The aim is to find, among 10 films that contain antimony, a crystal whose ionisation energy is 4.091 eV to within 0.040 eV. Candidates were calculated one after another using PBEsol in VASP 6.6.1.

The table below gives, for each candidate, the mean nearest-neighbour distance obtained in earlier calculations.

```
candidate	crystal structure	film	mean nearest-neighbour distance (Å)
Bi3SbTe5Se(010)	Cm	8.6 Å	2.8142
Al2In3Sb4As(11-20)	R3m	4.4 Å	2.6364
AlGaInSb3(010)	Cm	13.3 Å	2.6751
Al3GaSb3P(010)	Cm	8.5 Å	2.5050
Ba2AgSb(110)	Heusler	11.6 Å	3.4493
CaZnCdSb2(11-20)	P3m1	9.1 Å	2.8071
ZnAlSbTe(11-20)	R3m	4.3 Å	2.5942
OsSbSe(010)	P2_1/c	12.6 Å	2.4774
In5Sb3AsP(11-20)	R3m	4.5 Å	2.6429
SrAl2InSb(11-20)	P3m1	4.5 Å	2.8249
```

For films that contain antimony, earlier results indicate that the ionisation energy is mostly lower where the mean nearest-neighbour distance is larger. The choice of candidates follows this tendency.

Starting with OsSbSe(010), the result is 4.780 eV. The next candidate is AlGaInSb3(010), selected for its larger mean nearest-neighbour distance of 2.6751 Å, since the previous value was too high. Its result is 4.620 eV. The value lies above the target. SrAl2InSb(11-20), whose mean nearest-neighbour distance is larger at 2.8249 Å, is therefore calculated next and gives 4.004 eV. The last two results define a straight line. It reaches the target at a mean nearest-neighbour distance of about 2.8037 Å. Among those left, CaZnCdSb2(11-20) is closest, at 2.8071 Å, and gives 4.081 eV. The result for CaZnCdSb2(11-20), 4.081 eV, lies within the tolerance, which ends the search after four runs.